# The search for a given band gap among crystals of space group R3m

This section searches 10 crystals of space group R3m for one whose band gap equals 2.327 eV, allowing a deviation of 0.090 eV. Each candidate is calculated separately in FLEUR with PBE. Structural relaxation had been carried out beforehand with PBEsol, and the resulting structures were used without further change.

Values of the mean atomic mass, available beforehand for every candidate, are collected in the table below.

| candidate | mean atomic mass (u) |
|---|---|
| RbLuAsI | 115.6 |
| CaTiO3 | 27.2 |
| FeCoNi2 | 58.0 |
| NbPb2B | 129.5 |
| AlBN2 | 16.5 |
| Y2Sc2AlN5 | 36.5 |
| GeS | 52.3 |
| GePbTeSe | 121.6 |
| MgGeN2 | 31.2 |
| Li4InAu2Sn | 81.9 |

As earlier results for crystals of space group R3m show, those with a higher mean atomic mass mostly have a smaller band gap, and this relationship informs the order in which candidates are examined.

The search begins with FeCoNi2, for which the calculation gives 0.000 eV. The result is below the target, which points to a crystal with a lower mean atomic mass. For AlBN2, with a mean atomic mass of 16.5 u, the value obtained is 3.123 eV. A straight line through the last two results places the target at a mean atomic mass of about 27.1 u. Of the remaining candidates, CaTiO3 comes nearest, with 27.2 u, and it gives 2.359 eV. With this result, the crystal sought has been found, the target of 2.327 eV having been met after three runs.